**Screening of crystals of space group Fmm2 for a target bulk modulus**

The target is a bulk modulus of 183 GPa, with a tolerance of 8 GPa, and the candidates are 11 crystals of space group Fmm2. Their bulk modulus is calculated individually with PET-OMat-S in UPET. Values of the volume per atom are available for every candidate from prior calculations. They are given in the table.

```
candidate,volume per atom (Å³)
Zn3CdSe2S2,23.265
In2CdSnAs2P2,27.936
Cr2WMoN4,9.250
Si3Sn,25.127
Li2Ag2Sn2SbAs3,24.870
ZrTa3Si2,16.904
Zn4Cd4TeSeS6,24.575
Al3GaSb2As2,26.797
Fe2SiGe3,14.008
Ti2V2SiGe3,15.099
CoNi3B2,8.686
```

For crystals of space group Fmm2, previous calculations indicate that the bulk modulus is mostly lower where the volume per atom is larger. The candidates are selected on this basis.

1. Starting with Al3GaSb2As2, one obtains 55 GPa.
2. Since the value is too low, the search moves to a smaller volume per atom and takes ZrTa3Si2 (16.904 Å³), which yields 182 GPa.

The crystal thus meets the target of 183 GPa, and no further candidate is examined.